The task: find, among 9 aluminium vacancies, a crystal whose defect formation energy equals 11.48 eV to within 0.07 eV. MACE-MPA-0+D3(BJ) calculations in MACE handle one candidate at a time. The table below lists the outward shift of the neighbours for each candidate, taken from earlier calculations.

```
candidate,crystal structure,defect,mean outward shift of neighbours (Å)
AlInSbP,R3m,"Al vacancy, cell of 27 atoms",-0.329
AlGaIn2P4,I-4,"Al vacancy, cell of 31 atoms",-0.192
MgAl2Se2S2,I4_1md,"Al vacancy, cell of 27 atoms",0.009
ScAlO3,C2/m,"Al vacancy, cell of 29 atoms",0.175
GaAlP2,P3m1,"Al vacancy (site 2 of 3), cell of 35 atoms",-0.184
Al2GaAs2P,Cm,"Al vacancy (next to 2 As and 2 P), cell of 35 atoms",-0.273
AlB2PN2,Cm,"Al vacancy, cell of 35 atoms",0.026
Ga3AlAs4,P3m1,"Al vacancy, cell of 31 atoms",-0.243
AlP,wurtzite,"Al vacancy, cell of 35 atoms",-0.162
```

For aluminium vacancies, earlier results link a larger outward shift of the neighbours mostly to a higher defect formation energy. We pick candidates with this in mind.

The first candidate is the Al vacancy in AlGaIn2P4, and its defect formation energy comes out as 3.47 eV. The value lies below the target, so the next candidate has a larger outward shift of the neighbours: the Al vacancy in ScAlO3 at 0.175 Å, giving 11.43 eV. That matches the target 11.48 eV within the tolerance, and the search stops at this crystal after two runs.